This search addresses the biaxial strain in the (001) plane at which GaInTeSe (Ima2) attains a volume per atom of 29.718 Å³ (tolerance 0.040 Å³), using VASP 6.6.1 at the PBE level. Calculations were restricted to -0.75, 0, +0.75 and +1.5 %.

A value of 29.206 Å³ results from the initial calculation at 0 %. +1.5 % was tried next, because the value so far was too low and stretching a crystal usually gives it more volume. It gave 29.721 Å³. The target of 29.718 Å³ is thus met within the tolerance, and no further runs were required.